We search 11 crystals of space group P4/mmm for a formation energy of −0.48 eV/atom, allowing a tolerance of 0.10 eV/atom. Each candidate is treated individually with VASP at the r2SCAN level.

Earlier calculations provide the mean nearest-neighbour distance for every candidate, as summarised in the following table.

```
candidate   mean nearest-neighbour distance (Å)
TaPt                                     2.8060
MnNi6Sn                                  2.5221
BaMgSn2O6                                2.1910
GaAgRe2                                  2.6343
Zn2TeSe                                  2.7661
BaSr2Ti3O9                               2.1237
CuPbPF                                   2.2921
K2TaBiO6                                 2.1819
ZnGeTe2                                  2.9127
Ba2TaAlO6                                2.1341
AuHg2                                    2.9074
```

As earlier results for crystals of space group P4/mmm show, candidates whose mean nearest-neighbour distance is larger usually have a formation energy that is higher as well. The search is steered by this trend. We begin with K2TaBiO6, for which the formation energy comes out as −2.08 eV/atom. The result being too low, the search proceeds to MnNi6Sn, whose mean nearest-neighbour distance of 2.5221 Å is larger. It returns −0.16 eV/atom. The value lies above the target. The next candidate, CuPbPF, has a smaller mean nearest-neighbour distance of 2.2921 Å and gives −0.67 eV/atom. After three runs, no crystal satisfying the criterion was identified. The closest result is −0.67 eV/atom for CuPbPF. According to the guiding rule and the data collected, the sought crystal should exhibit a mean nearest-neighbour distance between 2.2921 Å and 2.5221 Å, and none of the candidates not yet examined lies there.